The question is which strain along [010] under uniaxial stress gives Al3As2P (Cmc2_1) a volume per atom of 22.22 Å³, with a tolerance of 0.02 Å³. Runs with PBEsol in VASP 6.6.1 settle it. Our calculations admit no settings other than -1.5, 0, +1.5 and +3 %.

We begin at 0 % and obtain 22.05 Å³. So far the value is too low. Given that stretching a crystal usually gives it more volume, the search turns to +3 %, where the calculation yields 22.37 Å³.

A linear estimate from the last two runs places the target near +1.6 %. We run at +1.5 %, the closest available setting, and obtain 22.21 Å³. The result is close enough to the target of 22.22 Å³, so no further run is needed.